Selecting among crystals that contain tantalum by formation energy

The task is to find which of 14 crystals that contain tantalum has a formation energy of -1.89 eV/atom, within 0.09 eV/atom. The formation energy is calculated for one candidate at a time with LDA in SIESTA.

The mean atomic mass of each candidate is already known and is listed below.

```
candidate    structure  mean atomic mass (u)
TaNbSe5           P2/m                    96
ZrTa              R-3m                   136
Ta2WB6            R-3m                    68
TaSiC2            Pmm2                    58
TaGe2Sb           P3m1                   112
TaBiC2            P3m1                   103
ZrTaAlC          P-6m2                    78
Ti3Ta3Al2C4      P-3m1                    66
TaAlMoC         P6_3mc                    79
TaTe2        CdI2 type                   145
TiTaVSi6            P2                    50
Li2TaNbO6       P4/mmm                    38
TaPtAs2Br2          Pm                   114
TaAl              R-3m                   104
```

Among crystals that contain tantalum, a higher mean atomic mass mostly goes with a higher formation energy, according to earlier results. This guides the choice of candidates.

1. The first candidate is TaAl, with a formation energy of -0.05 eV/atom.
2. Since the value is above the target, a crystal with a lower mean atomic mass is chosen next. This is TiTaVSi6, at 50 u, and it gives -0.61 eV/atom.
3. With the value too high, Li2TaNbO6 follows, with a lower mean atomic mass of 38 u. It yields -2.89 eV/atom.

The search ends without a match. Based on the results so far and the rule that guided the search, the wanted crystal should have a mean atomic mass between 38 u and 50 u, but none of the untried candidates falls in this range. The closest result came from Li2TaNbO6, with -2.89 eV/atom.